**Finding the pressure that gives MoS2 (P6_3/mmc) the lattice parameter a we want**

We run GPAW 26.7.0 with PBE+D3(BJ) on MoS2 (P6_3/mmc) and change the pressure until the lattice parameter a lands on 3.121 Å, within 0.002 Å. We can only run calculations at 0, 1.5, 3 and 4.5 GPa, so those are the settings we have to work with.

Our first try is at 1.5 GPa, and it comes out at 3.135 Å. Right now we are too high. Here the physics helps: pressure usually shortens the lattice parameters. That points us to 3 GPa, which gives 3.122 Å. That falls inside the tolerance around the target, and we are done after two runs.